Crystals of space group P2/m that contain iridium with a chosen formation energy

This entry searches 10 crystals of space group P2/m that contain iridium for one with a formation energy of 0.271 eV/atom, within 0.060 eV/atom. Each candidate is calculated in turn with PBE in SIESTA. For every candidate, the mean atomic mass is known in advance. Here it is:

```
candidate    mean atomic mass (u)
IrRu2WO8                       59
CoNiIrRuSi8                    53
Cu2AgIr                       107
Ir2RuWO8                       66
NiIr2RuSi8                     64
FeNiPtIr                      125
IrRu3O8                        52
PtIr3                         193
Ir3WO8                         74
CoIr2RuSi8                     64
```

As a guide, earlier results show that crystals of space group P2/m that contain iridium with a higher mean atomic mass mostly have a higher formation energy.

The search starts with FeNiPtIr, which gives -0.066 eV/atom. That is below the target. Next comes PtIr3, with a higher mean atomic mass of 193 u, and it gives 0.274 eV/atom. So this is the crystal in question, and the search stops after two runs.